The question here concerns PtTeS (P-3m1): for what share of S replaced by Se is its lattice parameter c equal to 9.7998 Å, within 0.0060 Å? I address it with PBE+D3(BJ), as implemented in the unnamed plane-wave code. The available data are limited to the settings 0, 16.7, 50, 83.3 and 100 %.

A first calculation at 50 % yields 9.6692 Å. That is too low, but from one point alone I cannot tell which direction raises it. I therefore tried 16.7 % and obtained 9.5937 Å. The last step went the wrong way, so I turned to 83.3 %, on the other side. This gives 9.7835 Å. I continued in the same direction, to 100 %, since the previous step had not gone far enough. The result there is 9.8135 Å. The search ends without a setting that satisfies the tolerance. I find the target of 9.7998 Å enclosed by the results of the neighbouring settings 83.3 % and 100 %, yet both miss it by too much. The closest result is 9.8135 Å, for 100 %. Interpolating linearly between the two, I estimate that the target would be reached at about 92 %.

The table below lists all the runs described above, in the order in which I made them.

\begin{tabular}{lr}
\hline
share replaced (\%) & c (Å) \\
\hline
50 & 9.6692 \\
16.7 & 9.5937 \\
83.3 & 9.7835 \\
100 & 9.8135 \\
\hline
\end{tabular}